The question was which of 9 crystals of space group Fd-3m had a density of 6.1 g/cm³, within 0.1 g/cm³. We calculated the density one candidate at a time, with PBE in VASP. For every candidate the mean atomic mass was on hand from the start, listed in the table below.

| candidate | mean atomic mass (u) |
|---|---|
| GaCd | 91.1 |
| Ti2C | 35.9 |
| Be2H3 | 4.2 |
| TeF | 73.3 |
| BiSe4 | 105.0 |
| YHf | 133.7 |
| Ca2Ag2O | 62.4 |
| GaN | 41.9 |
| Sb2Se3 | 96.1 |

The choice was guided by earlier results for crystals of space group Fd-3m, where those with a higher mean atomic mass mostly also had a higher density.

First up was Ti2C. Its density was 4.4 g/cm³. The value was too low. Next came Ca2Ag2O, a crystal with a higher mean atomic mass (62.4 u), and it gave 4.0 g/cm³. Ca2Ag2O broke the rule of thumb and moved away from the target, so more than mean atomic mass was at play. The search went on. To bring the value up, the next pick had a higher mean atomic mass. It was BiSe4, whose mean atomic mass was 105.0 u, and the result was 6.1 g/cm³. That matched the target of 6.1 g/cm³, and the search ended after three runs.